We look for the biaxial strain in the (0001) plane that brings the in-plane stress of CdSnO3 (R32) to -6.6 GPa, allowing a tolerance of 0.9 GPa. The calculations use PBE+D3(BJ) in SIESTA 5.4.2. Since calculations could be done at -3, -1.5, +1.5 and +3 % only, the question must be answered among these values.

A first calculation at -1.5 % yields -4.2 GPa. The value so far is too high. Since more stretching needs more tensile stress, the next setting to try is -3 %, which gives -8.7 GPa. Here the search finds no suitable setting. -6.6 GPa falls between the results of -3 % and -1.5 %, two neighbouring settings, and both lie outside the tolerance. The closest result is that of -3 %, namely -8.7 GPa, and a linear interpolation suggests -2.3 %.